The density of states near the Fermi level of HfRu (CsCl type) as a function of thickness of a film with (110) faces

For HfRu (CsCl type), we seek the thickness of a film with (110) faces at which the density of states near the Fermi level comes to 0.58 states/eV per atom within 0.01 states/eV per atom, using revPBE calculations in FLEUR MaX-R8.1. The crystal structures had been relaxed beforehand with PBEsol. Calculations are available only at 6.8, 9.1, 11.4 and 13.6 Å, so the answer must be chosen from these settings.

Starting at 9.1 Å gives 0.60 states/eV per atom. The value is too high so far, and the direction of change is not yet known, so 6.8 Å is tried next. The result is 0.63 states/eV per atom. That step moved away from the target. The search therefore turns to the other side, at 13.6 Å, and obtains 0.53 states/eV per atom. The target lies between the results at 9.1 Å and 13.6 Å, so the next run is at 11.4 Å, between them. It gives 0.58 states/eV per atom. This agrees with the target of 0.58 states/eV per atom within the tolerance, so the search ends after four runs.